Which pressure gives LaIn2SbO6 (P-3m1) a volume per atom of 14.73 Å³, to within 0.03 Å³? PBEsol runs in VASP 6.6.1 settle this. The accessible settings are limited to 0, 1.5, 3 and 6 GPa.

The first run, at 0 GPa, gives 15.02 Å³. So far the value is too high, and pressure lowers the volume per atom. Hence the next run uses 1.5 GPa. Result: 14.86 Å³. A straight line through the last two runs reaches the target at about 2.7 GPa. The nearest available setting is 3 GPa, which gives 14.71 Å³. This matches the target of 14.73 Å³ within the tolerance, so the search ends after three runs.